# Searching among crystals that contain niobium for a prescribed density of states near the Fermi level

This search targets a density of states near the Fermi level of 0.73 states/eV per atom, within 0.02 states/eV per atom, among 9 crystals that contain niobium. Each candidate is calculated separately with rMS-RPBEl in VASP.

Earlier calculations give the volume per atom of each candidate:

| candidate | volume per atom (Å³) |
|---|---|
| NbSe (NiAs type) | 17.56 |
| ZrNbN2 (P4/mmm) | 11.39 |
| Nb2N (P-31m) | 13.42 |
| NbS (NiAs type) | 15.45 |
| NbAu2 (P6/mmm) | 16.95 |
| NbTe (NiAs type) | 21.10 |
| NbSi2 (I4/mmm) | 14.66 |
| NbW (Cmmm) | 16.62 |
| NbN (WC type) | 10.86 |

Among crystals that contain niobium, previous calculations indicate that those with a larger volume per atom tend to have a higher density of states near the Fermi level. The search uses this trend.

Starting with NbS, we obtain a density of states near the Fermi level of 0.65 states/eV per atom. This is too low, so a crystal with a larger volume per atom follows: NbW, with 16.62 Å³. It gives 0.63 states/eV per atom. The rule of thumb fails for NbW, whose result moved away from the target. The volume per atom alone does not decide the outcome. Since the value lies below the target, we choose NbSe, a crystal with a larger volume per atom (17.56 Å³). It returns 0.73 states/eV per atom. No further candidates need to be examined, since this crystal meets the tolerance.